A target mean nearest-neighbour distance among crystals that contain antimony

Here's a search through 14 crystals that contain antimony for a mean nearest-neighbour distance of 2.424 Å (tolerance 0.040 Å). Each mean nearest-neighbour distance is an LDA calculation in CP2K 2026.2, done one candidate at a time. The table lists the mean atomic mass of each candidate, which was known beforehand:

```
candidate	mean atomic mass (u)
In3SbTe3Se3 (Pm)	108.6
Al2Ga3SbAs4 (R3m)	68.5
AlInSbAs (P3m1)	84.6
Mg4Sb2Se (P4/mmm)	60.0
AgSb (Cmcm)	114.8
SbI3 (P-31m)	125.6
NiSb2F12 (P-1)	35.3
CaMg2SbAs (P3m1)	57.1
SiPbSb2 (R3m)	119.7
SnSb (Pmma)	120.2
In2BSb2P (I-4m2)	85.8
In6SbAs5 (P3m1)	98.8
PbSb2O6 (P-31m)	60.7
Al2InBSb4 (P3m1)	83.3
```

Earlier results for crystals that contain antimony show that a higher mean atomic mass mostly goes with a larger mean nearest-neighbour distance, so that's a useful guide for picking the next candidate. NiSb2F12 comes first, at 1.910 Å. Too low means going to a higher mean atomic mass. For Al2InBSb4 (mean atomic mass 83.3 u) the result is 2.527 Å. From the last two results, a linear estimate gives a mean atomic mass of about 75.3 u. Of the remaining crystals, Al2Ga3SbAs4 is nearest with 68.5 u. Its result is 2.451 Å. It's within the tolerance, so this is the one. Total: three runs.